The task is to find the pressure that gives Zr2TiO6 (Immm) a minimum direct gap of 1.91 eV. The result may differ from the target by 0.01 eV. Each run uses LDA in Quantum ESPRESSO. Calculations are available only at 0, 2.5, 5, 7.5 and 10 GPa.

At 0 GPa, the first run gives 1.84 eV. The first run was made at a setting at one end of the range, and its value was too low, so only settings on one side remain. The next run therefore uses 5 GPa, which gives 1.89 eV. A linear estimate from the last two runs puts the target near 7.0 GPa. The closest setting that can be used is 7.5 GPa. The run there gives 1.91 eV. The result lies within the tolerance. The search took three runs in total.

The following table collects every run described so far. The rows follow the order of the calculations.

| pressure (GPa) | minimum direct gap (eV) |
|---|---|
| 0 | 1.84 |
| 5 | 1.89 |
| 7.5 | 1.91 |